A longitudinal speed of sound of 8.070 km/s, within 0.100 km/s, is the target for a search among 11 crystals that contain carbon. Each candidate is calculated in turn with MACE-MPA-0 in MACE 0.3.16.

For every candidate, the mean atomic mass is available in advance, as listed here.

| candidate | mean atomic mass (u) |
|---|---|
| CuTeCN (R3m) | 54 |
| TiMoCN (P4mm) | 42 |
| TaNb3C4 (Pm-3m) | 63 |
| Ti3AuC (Pm-3m) | 71 |
| Nb2CrCN2 (P-3m1) | 46 |
| NbSiC2 (R3m) | 36 |
| Zr2Hf4CN5 (Cm) | 82 |
| ZrNbC2 (P-3m1) | 52 |
| Ti2NbCN2 (Imm2) | 38 |
| Hf2V2WC5 (R-3m) | 70 |
| Ti2AsC (R-3m) | 46 |

The choice is guided by earlier results for crystals that contain carbon, in which a higher mean atomic mass mostly came with a lower longitudinal speed of sound.

Calculation of the first candidate, Zr2Hf4CN5, yields 6.431 km/s.

With the result too low, TaNb3C4 is calculated next, as its mean atomic mass of 63 u is lower. The value obtained is 8.046 km/s.

The crystal sought is thereby found, and no further candidates are examined.